Among 8 crystals of space group P-6m2, the aim was to find one with an effective electron mass of 0.51 mₑ, within 0.02 mₑ. Each candidate was calculated separately with r2SCAN+D3(BJ) in VASP.

For each candidate, the minimum direct gap was known from earlier calculations. The values were as follows.

```
candidate  minimum direct gap (eV)
GaSe                           1.5
AlBPN                          1.0
InSe                           0.8
B2PN                           0.6
WSeS                           1.0
W3MoS8                         1.5
Al2SeS                         2.7
AlSe                           2.7
```

Among crystals of space group P-6m2, a larger minimum direct gap had mostly come with a larger effective electron mass in earlier results, so this trend was followed when picking candidates.

1. First, GaSe was calculated, giving an effective electron mass of 0.14 mₑ.
2. To bring the value up, a candidate with a larger minimum direct gap was needed. The choice was Al2SeS, at 2.7 eV, and its result was 0.51 mₑ.

The result was within the tolerance, so this crystal was the one looked for.